## Selecting films with (11-20) faces that contain chlorine by ionisation energy

The task is to identify which of 9 films with (11-20) faces that contain chlorine has an ionisation energy within 0.05 eV of 6.85 eV, calculating the ionisation energy with PBE in Quantum ESPRESSO 7.5 for one candidate at a time.

Values of band gap from earlier calculations are available for all candidates and are shown in the following table.

| candidate | crystal structure | film | band gap (eV) |
|---|---|---|---|
| CuCl(11-20) | wurtzite | 7.7 Å | 1.4 |
| Li4BrCl3(11-20) | R-3m | 3.7 Å | 4.9 |
| CsMgCl3(11-20) | P6_3/mmc | 14.9 Å | 4.7 |
| GaCuPCl(11-20) | R3m | 7.7 Å | 1.8 |
| Tl3ICl2(11-20) | P-6m2 | 6.9 Å | 2.5 |
| Ca2ClF3(11-20) | R3m | 5.9 Å | 5.0 |
| ScH2Cl(11-20) | P6/mmm | 3.6 Å | 2.5 |
| Cu3Ag2BrCl4(11-20) | R3m | 5.9 Å | 1.3 |
| K5BrCl4(11-20) | R-3m | 6.8 Å | 3.8 |

For films with (11-20) faces that contain chlorine, earlier results indicate that the ionisation energy is mostly higher where the band gap is larger. The choice of candidates follows this trend.

The first candidate is CsMgCl3(11-20), with an ionisation energy of 6.78 eV. Since the value is below the target, the next candidate has a larger band gap: Li4BrCl3(11-20) at 4.9 eV, giving 6.86 eV. The search therefore ends: this is the crystal sought.